# Matching a desired Debye temperature across crystals that contain lanthanum

The question here is which of 15 crystals that contain lanthanum has a Debye temperature of 175 K, within 20 K, with the Debye temperature calculated for one candidate at a time at the PBEsol level in the unnamed code. Each candidate's mean atomic mass, known from the outset, is collected in the table that follows.

| candidate | structure | mean atomic mass (u) |
|---|---|---|
| La4TeSO4 | Cmmm | 78 |
| LaLuO3 | P-6m2 | 72 |
| Cs3LaLu2S6 | C2/m | 90 |
| La2TiInO6 | R-3 | 54 |
| LaCdGe | P6_3mc | 108 |
| La4SeS3 | Pm-3m | 91 |
| LaAg2 | P6/mmm | 118 |
| LaH2 | fluorite | 47 |
| LaCuAuGe2 | I-4m2 | 109 |
| LaB6 | Pm-3m | 29 |
| Cs2LiLaF6 | Fm-3m | 53 |
| LaSi2Ge2 | P-3m1 | 68 |
| Na2La2Si3O10 | I4/mmm | 33 |
| La2CuAu | P4/mmm | 135 |
| LaGa3Pt | I4mm | 109 |

Earlier results for crystals that contain lanthanum point to a common trend: where the mean atomic mass is higher, the Debye temperature is mostly lower. This relation guided the choice of candidates.

Beginning with LaSi2Ge2, one obtains a Debye temperature of 297 K.

As the result exceeds the target, the search turns to a crystal with a higher mean atomic mass, namely La4SeS3 (91 u), and obtains 300 K.

That La4SeS3 moves the result away from the target shows the limits of the rule of thumb, since the mean atomic mass is not all that counts. As the result exceeds the target, the search turns to a crystal with a higher mean atomic mass, namely LaAg2 (118 u), and obtains 180 K.

After three runs, LaAg2 is found to meet the target, with 180 K.